Which of these 10 crystals that contain niobium comes to a Debye temperature of 368.8 K within 10.0 K? Candidates are taken one at a time, with PBEsol calculations in VASP.

Values of mean nearest-neighbour distance already calculated for the candidates:

| candidate | mean nearest-neighbour distance (Å) |
|---|---|
| NbMo (Cmme) | 2.7102 |
| TaNb3P4 (C2) | 2.5141 |
| NbAlPtRu (P4mm) | 2.6114 |
| HfTaNbC3 (I4mm) | 2.2267 |
| TaNb2Ru2W (P4mm) | 2.7230 |
| Ta5NbN6 (P-62m) | 2.0783 |
| Nb6CoRh (Pm-3) | 2.5910 |
| Nb2CuRu (P4/mmm) | 2.7064 |
| NbGaPt (half-Heusler) | 2.5951 |
| Sc2TaNbO8 (Immm) | 1.9925 |

As a guide: in earlier results for crystals that contain niobium, a larger mean nearest-neighbour distance usually came with a lower Debye temperature.

First up is TaNb3P4, which gives 521.4 K.

Too high. Moving to a larger mean nearest-neighbour distance, we try TaNb2Ru2W (2.7230 Å), which gives 334.1 K.

Linear estimate from the last two results: a mean nearest-neighbour distance of about 2.6843 Å. The closest remaining candidate is Nb2CuRu, at 2.7064 Å, which gives 321.5 K.

Against expectation, Nb2CuRu lands further from the target. Mean nearest-neighbour distance is evidently not the only factor, and the search continues. As the result is below the target, the next candidate should have a smaller mean nearest-neighbour distance. Nb6CoRh, at 2.5910 Å, comes out at 412.6 K.

On a straight line through the last two results, the target would lie at a mean nearest-neighbour distance of roughly 2.6465 Å. Among the remaining candidates NbAlPtRu comes closest, with 2.6114 Å. It gives 375.5 K.

With 375.5 K for NbAlPtRu, the target of 368.8 K is met, and the search ends after five runs.